Search among crystals of space group P3m1 for a target effective hole mass

To find which of 10 crystals of space group P3m1 reaches an effective hole mass of 0.507 mₑ within 0.030 mₑ, we ran PBEsol calculations in CP2K, one candidate at a time. Values of band gap for all candidates were available from earlier calculations:

```
candidate    band gap (eV)
Ba3SrTaNbO9          3.042
ScAl3N4              3.031
ZrSi5C6              0.868
Si5SnC6              0.794
Zr2HfPb3O9           2.779
Pb2SbCl              0.302
SrHfCO               1.356
Al2GaAs2P            1.167
LaLuO3               4.022
La2HSeSF             1.658
```

The choice followed earlier results for crystals of space group P3m1, in which a larger band gap was mostly accompanied by a larger effective hole mass.

A first calculation for ScAl3N4 gave 1.371 mₑ.

The value was above the target. We moved to a smaller band gap and took ZrSi5C6 (0.868 eV), which gave 0.520 mₑ.

ZrSi5C6 met the target with 0.520 mₑ, after two runs.